# A target density of states near the Fermi level among films that contain niobium

The goal is to find, among 12 films that contain niobium, a crystal with a density of states near the Fermi level of 1.424 states/eV per atom. A deviation of 0.030 states/eV per atom is accepted. The density of states near the Fermi level of each candidate is computed separately with PBE in CP2K. Earlier calculations provide one mean nearest-neighbour distance per candidate. The table lists these values.

| candidate | crystal structure | film | mean nearest-neighbour distance (Å) |
|---|---|---|---|
| TaNbMo2(110) | Heusler | 4.5 Å | 2.6531 |
| Nb3Mo4(110) | C2/m | 9.2 Å | 2.6287 |
| HfNb2N3(11-20) | – | 9 Å, Hf at the surface | 2.1623 |
| NbSbO2(110) | – | 8 Å, Sb at the surface | 2.0512 |
| NbWSi4(010) | P2_1/m | 9.1 Å | 2.5841 |
| TiNbSi4(110) | F222 | 8.3 Å | 2.5160 |
| Ti2NbN3(010) | Immm | 6.5 Å | 2.0763 |
| NbSi2(0001) | P6_422 | 13.2 Å | 2.5859 |
| NbVN2(11-20) | P3m1 | 4.7 Å | 1.9046 |
| TaNbC2(11-20) | P-6m2 | 3.7 Å | 2.0983 |
| Ti2NbCN2(001) | Immm | 9.1 Å | 2.0994 |
| HfNbC2(001) | – | 9 Å, Hf at the surface | 2.2166 |

For films that contain niobium, earlier results link the mean nearest-neighbour distance and the density of states near the Fermi level. Where the mean nearest-neighbour distance is larger, the density of states near the Fermi level is mostly higher. This guides the selection.

Candidate one is TiNbSi4(110). Its calculated density of states near the Fermi level is 0.458 states/eV per atom. Too low, so we move to a larger mean nearest-neighbour distance. The candidate is Nb3Mo4(110), at 2.6287 Å. The calculation yields 1.003 states/eV per atom. The result falls short of the target. So we choose TaNbMo2(110), whose mean nearest-neighbour distance is larger at 2.6531 Å. Its result is 1.422 states/eV per atom. The tolerance is met by this crystal. The search took three runs in total.